Among 14 crystals of space group P3m1, a crystal with an elastic constant C44 of 56 GPa, within 3 GPa, was sought. Candidates were calculated one after another with PET-OMat-S in UPET.

The following table gives the mean nearest-neighbour distance of the candidates, as found in earlier calculations.

```
candidate   mean nearest-neighbour distance (Å)
MgCd5Se4S2                                2.615
NiPd                                      2.556
NiPtIr2                                   2.628
MnNiTeSe                                  2.617
TiTa2AlCo8                                2.458
Co2NCl                                    1.937
TaVC2                                     2.022
Pt2RhIr                                   2.712
AlGaBiSb                                  2.728
Cd3SeS2                                   2.588
CdSnSb2                                   2.845
InSiCN                                    1.908
ZrHfTi2Mo8                                2.764
TaNbMoP3                                  2.508
```

The choice of candidates followed earlier results for crystals of space group P3m1, in which a larger mean nearest-neighbour distance mostly came with a lower elastic constant C44.

First, MgCd5Se4S2 was calculated, giving 14 GPa. The value lay below the target. TiTa2AlCo8, with a smaller mean nearest-neighbour distance of 2.458 Å, was calculated next and gave 58 GPa. This crystal was the one sought, and no further candidates were examined.